## Search over biaxial strain in the (100) plane for a target volume per atom in CoNiGe2 (Pmc2_1)

Calculations with r2SCAN in the unnamed plane-wave code were used to determine at which biaxial strain in the (100) plane the volume per atom of CoNiGe2 (Pmc2_1) comes to 13.198 Å³, within 0.020 Å³. Runs are available at -2, -1, 0, +1 and +2 % and at no other settings, which means the setting in question can only be one of these.

Starting at −2 %, the calculation gives 12.850 Å³. It is known that stretching a crystal usually gives it more volume. With the current value too low, this pointed the search toward 0 %, and the run there gave 13.084 Å³. A linear estimate from the last two results places the target near +1.0 %. The closest setting available is +1 %, where the value is 13.164 Å³. The change went the right way but fell short, and a run further along, at +2 %, yields 13.206 Å³. The result is within the tolerance of the target, which concludes the search. An interpolation between the runs places the exact value of 13.198 Å³ at roughly +1.81 %.